**On the share of N replaced by As required for a given lattice parameter c of Ta2Nb3N5 (C2)**

The task is to find the share of N replaced by As at which the lattice parameter c of Ta2Nb3N5 (C2) reaches 4.16 Å, within 0.01 Å. This is answered by calculations with r2SCAN in VASP. Only the settings 0, 6.67, 10 and 20 % are available for the runs.

The first run, at 10 %, gives 4.21 Å. As the value exceeds the target and one point gives no direction, a second calculation is carried out at 0 %. It yields 4.12 Å. Taking the last two runs and assuming a straight line, the target is expected near 4.4 %. The nearest possible setting is 6.67 %, and it gives 4.18 Å. The search ends without a setting that reaches 4.16 Å within the tolerance. Between the neighbouring settings 0 % and 6.67 % the target is crossed, but neither result is close enough. Of the two, 6.67 % comes closest with 4.18 Å. Interpolating linearly gives about 4.4 %.